## SrAlSiH (P3m1) and biaxial strain in the (0001) plane: a step-by-step search for a wanted band gap

This search asks which biaxial strain in the (0001) plane gives SrAlSiH (P3m1) a band gap of 0.58 eV, with a tolerance of 0.01 eV. The answer comes from a series of calculations with PBEsol in GPAW. Only -2.25, -1.5, -0.75 and 0 % are available as settings for the runs, and any answer must be chosen from among them.

The first run is made at 0 % and gives a value of 0.42 eV.

Since the first run sat at the edge of the available settings and its value was too low, all remaining candidates lie on one side. Of these, -1.5 % comes next, and it gives 0.52 eV.

A straight line through the last two runs reaches the target at about -2.40 %. The nearest setting available is -2.25 %, and it gives 0.58 eV.

The result lies within the tolerance, which means the search is finished. Reaching 0.58 eV took three runs.

It helps to see the runs side by side, so the table that follows collects them in the order we ran them.

| strain (%) | band gap (eV) |
|---|---|
| 0 | 0.42 |
| -1.5 | 0.52 |
| -2.25 | 0.58 |